# The hunt through crystals of space group I-4m2 for a given effective electron mass

Which of 8 crystals of space group I-4m2 has an effective electron mass of 0.7 mₑ, within 0.1 mₑ? To find out, the effective electron mass is calculated with LDA in the unnamed plane-wave code, one candidate at a time. Earlier calculations supply one number per candidate, the band gap:

<table>
<tr><th>candidate</th><th>band gap (eV)</th></tr>
<tr><td>YNbSiGeO8</td><td>3.016</td></tr>
<tr><td>YNbSiGeS8</td><td>0.528</td></tr>
<tr><td>ZrTiO4</td><td>2.261</td></tr>
<tr><td>LaNbSiGeO8</td><td>2.563</td></tr>
<tr><td>NbAlSiGeO8</td><td>3.428</td></tr>
<tr><td>Sc2SeO2</td><td>0.697</td></tr>
<tr><td>ScNbSiGeO8</td><td>3.229</td></tr>
<tr><td>ThHfSi2O8</td><td>4.681</td></tr>
</table>

The search is guided by earlier results for crystals of space group I-4m2, in which a larger band gap usually came with a larger effective electron mass. We begin with ScNbSiGeO8. Its effective electron mass comes out as 2.1 mₑ. The value is above the target, so the next choice is Sc2SeO2, with a smaller band gap of 0.697 eV, and it gives 0.2 mₑ. That is too low, so the next candidate should have a larger band gap: LaNbSiGeO8, at 2.563 eV. It gives 2.6 mₑ. The result is too high. Aiming lower, we pick a candidate with a smaller band gap, namely ZrTiO4 with 2.261 eV, and obtain 0.7 mₑ. That matches the target of 0.7 mₑ within the tolerance, so the search ends with this crystal.